A density of 6.9 g/cm³, within 0.1 g/cm³, is sought among 13 crystals that contain zinc, calculating the candidates one by one with r2SCAN+rVV10 in the unnamed plane-wave code. Already known for each candidate is the mean atomic mass, listed as follows.

| candidate | structure | mean atomic mass (u) |
|---|---|---|
| Zn6SeS5 | C2/m | 53 |
| ZnGeSn2O4 | Pm | 55 |
| ZnWO4 | I4_1/a | 52 |
| Ti2ZnSn | Pmmm | 70 |
| Zn2Cd2SeS3 | P3m1 | 66 |
| ZnGeO3 | Pnma | 37 |
| ZnCl2 | R-3m | 45 |
| HfZnGe2O5 | P3m1 | 52 |
| ZnSeO4 | I4_1/a | 35 |
| Mg3ZnO4 | Pm-3m | 25 |
| MgZn4O5 | I-4m2 | 37 |
| ScZnAu | Cmcm | 102 |
| ZnGe2SnO5 | P3m1 | 45 |

Earlier results for crystals that contain zinc show that those with a higher mean atomic mass mostly have a higher density. The choice of candidate follows this rule.

1. First, MgZn4O5 is calculated, giving 5.2 g/cm³.
2. Since the result is too low, Zn6SeS5 is taken next, with its higher mean atomic mass of 53 u. It gives 5.3 g/cm³.
3. The result is too low, which points to a higher mean atomic mass. The next candidate is therefore Ti2ZnSn, with a mean atomic mass of 70 u, and it gives 6.9 g/cm³.

The result meets the target of 6.9 g/cm³ within the tolerance, so this is the crystal sought.